Adjusting share of Se replaced by S to reach a target lattice parameter a in AlAgSe2 (I-42d)

Calculations at the PET-OMAD-S level in UPET are used here to find at which share of Se replaced by S the lattice parameter a of AlAgSe2 (I-42d) equals 5.907 Å, within 0.010 Å. We can run the calculations at 0, 25, 50, 75 and 100 %, and at no other settings.

A first run at 50 % comes out at 5.754 Å. Next comes 0 %, because the value is too low and one run alone does not tell which way to go. This gives 5.906 Å. This lies within the tolerance, so the search ends here.